Which of 16 crystals of space group Cmmm has a Debye temperature of 317.69 K, within 20.00 K? We calculate the Debye temperature with MACE-MPA-0 in MACE, one candidate at a time. For every candidate, the mean atomic mass is already known. The table lists it.

```
candidate	mean atomic mass (u)
MgAs2O6	30
ZrGe3O8	36
Mg7ZnSe8	54
LaWO4	64
TiNbS4	45
Ni3IrSi8	49
CaZn3Cu2	61
TiNbPd14	102
ZrSiO4	31
Hf3NbO8	63
Zr3HfN4	64
LiTa2AgS6	67
CoNi3	59
TiGeO4	31
Ti2AlGa	48
Fe2Ni9Pt	70
```

For crystals of space group Cmmm, earlier results suggest that a higher mean atomic mass usually goes with a lower Debye temperature. This helps us decide which candidate to try.

1. We start with ZrGe3O8. The calculation gives 643.16 K.
2. Too high. The next candidate should have a higher mean atomic mass, so we take Fe2Ni9Pt, at 70 u, and get 448.01 K.
3. The result is above the target. Following the rule of thumb, we move to a higher mean atomic mass and choose TiNbPd14 (102 u), which gives 333.78 K.

After three runs, we have our answer: TiNbPd14, with 333.78 K, meets the target of 317.69 K.